One candidate at a time, the longitudinal speed of sound is calculated with MACE-MPA-0+D3(BJ) in MACE until one of 12 crystals that contain germanium gives 7.2 km/s within 0.2 km/s.

Candidates and their volume per atom from prior calculations:

```json
[
  {"candidate": "Sr6GeSnO2", "structure": "Pmma", "volume per atom (Å³)": 25.665},
  {"candidate": "Ca3GeO", "structure": "Pm-3m", "volume per atom (Å³)": 21.063},
  {"candidate": "Hf2Zn2GeO8", "structure": "C2/m", "volume per atom (Å³)": 12.261},
  {"candidate": "HfCd2GeO6", "structure": "R3", "volume per atom (Å³)": 11.618},
  {"candidate": "Ge2CO6", "structure": "C2", "volume per atom (Å³)": 11.433},
  {"candidate": "GeC", "structure": "zinc blende", "volume per atom (Å³)": 12.120},
  {"candidate": "SiGeSn2O8", "structure": "Cmmm", "volume per atom (Å³)": 10.475},
  {"candidate": "CdCu2GeTe4", "structure": "I-4", "volume per atom (Å³)": 28.473},
  {"candidate": "Zr2GeSnO8", "structure": "I-42m", "volume per atom (Å³)": 11.091},
  {"candidate": "Si3Ge3N8", "structure": "R3", "volume per atom (Å³)": 10.533},
  {"candidate": "HfGe5N4O6", "structure": "Cm", "volume per atom (Å³)": 11.459},
  {"candidate": "Na4Zn2GeSnO8", "structure": "P-1", "volume per atom (Å³)": 11.080}
]
```

Among crystals that contain germanium, those with a larger volume per atom have mostly had a lower longitudinal speed of sound in earlier results. The choice follows this trend.

First candidate: SiGeSn2O8, with a longitudinal speed of sound of 7.8 km/s.

The result is too high. The next candidate is Hf2Zn2GeO8, with a larger volume per atom of 12.261 Å³. It gives 3.8 km/s.

From a linear estimate the target lies at a volume per atom of about 10.743 Å³. Si3Ge3N8, with 10.533 Å³, comes nearest of those left and gives 9.1 km/s.

A straight line through the last two results puts the target at a volume per atom of about 11.152 Å³. Nearest among those left: Zr2GeSnO8 (11.091 Å³), giving 7.1 km/s.

This crystal meets the target within tolerance, found after four runs. End of search.